### Strain along [001] under uniaxial stress as a route to a target volume per atom in Li2HfWO6 (C2)

Which strain along [001] under uniaxial stress gives Li2HfWO6 (C2) a volume per atom of 12.55 Å³, within 0.02 Å³, is determined here by calculations with CHGNet 0.3.0 in the chgnet package. Runs could be performed at -1.6, -0.8, 0, +0.8 and +1.6 % and at no other settings.

A first calculation at +1.6 % gives 12.94 Å³. The value so far was too high. Since stretching a crystal usually gives it more volume, the next run moved to +0.8 %, which gave 12.85 Å³. Drawing a straight line through the last two results puts the target near -1.87 %, so the next run is at -1.6 %, the closest setting available. It gives 12.55 Å³. Since this is within the tolerance of the target value, the search was complete after three runs.